# Setting the shortest interatomic distance of PbTe (rock salt) by pressure

At what pressure does the shortest interatomic distance of PbTe (rock salt) reach 2.790 Å, within 0.020 Å? Calculations with PBEsol in the unnamed code answer this. Only -2, -1, 0, 0.3, 0.7, 1.5, 3, 5, 7.5, 10, 15 and 50 GPa are open to calculation.

Start at -1 GPa. This gives 3.247 Å. So far the result is too high. We know that pressure usually brings the atoms closer together. That points to 3 GPa, which gives 3.159 Å.

Assuming a straight line through the last two runs, the target falls at about 19.77 GPa. The nearest setting, 15 GPa, gives 3.005 Å. The step helped but fell short. Continuing to 50 GPa gives 2.792 Å. This meets the target, 2.790 Å, within the tolerance. The search took four runs.

The table lists all runs in the order they were made.

<table>
<tr><th>pressure (GPa)</th><th>shortest distance (Å)</th></tr>
<tr><td>-1</td><td>3.247</td></tr>
<tr><td>3</td><td>3.159</td></tr>
<tr><td>15</td><td>3.005</td></tr>
<tr><td>50</td><td>2.792</td></tr>
</table>